# Finding the biaxial strain in the (010) plane that gives BaTiO3 (Amm2) a chosen strain normal to the plane

The task is to find the biaxial strain in the (010) plane at which BaTiO3 (Amm2) has a strain normal to the plane of 0.456 %, to within 0.070 %. The calculations use PET-OMat-S+D3(BJ) in UPET 0.3.1. Only the following settings are available for runs: -1.5, -0.75, +0.75 and +1.5 %.

Starting at -1.5 %, we find 0.638 %.

Our current result is too high. We know that a crystal that is stretched in a plane usually gets thinner across it, and this tells us to move to -0.75 %. There the value is 0.307 %.

We are left with two neighbouring settings, -1.5 % and -0.75 %, whose results bracket the target of 0.456 % without either falling within the tolerance. The closer result belongs to -0.75 %: 0.307 %. A straight line through both results meets the target at about -1.09 %.